We look for the biaxial strain in the (001) plane at which Ba4Zr3SnO12 (P4/mmm) has an in-plane stress of 3.24 GPa. A result within 0.70 GPa of this counts as a match. All runs use PBEsol in the unnamed code. It helps to know from the start that runs are possible only at -2, -1, +1 and +2 % and at no setting in between.

As a starting point we choose −2 %, and the calculation gives −7.81 GPa.

At this point the result is too low. Here a basic fact helps us: more stretching needs more tensile stress. Following it, we choose +1 % for the next run and obtain 3.32 GPa.

Because this is within the tolerance, the search is finished after two runs.